## Finding the shear strain between [0001] and [1-100] that gives GeSnTeSe (R3m) a chosen minimum direct gap

This section determines the shear strain between [0001] and [1-100] that brings the minimum direct gap of GeSnTeSe (R3m) to 0.47 eV within 0.01 eV. The calculations use r2SCAN in the unnamed plane-wave code. A relaxation with PBE precedes these calculations and fixes the crystal structures. The calculations cover only the settings 0, +1.12, +2.25 and +3.38 %.

A first calculation at +3.38 % returns 0.43 eV. With the first run at the outermost setting and its value too low, all remaining settings lie on a single side. The calculation therefore continues with +1.12 %, which yields 0.50 eV. The last two runs, joined by a straight line, point to roughly +2.1 %. We choose +2.25 %, the nearest available setting, and find 0.47 eV. The result is close enough to the target of 0.47 eV, so no further run is needed.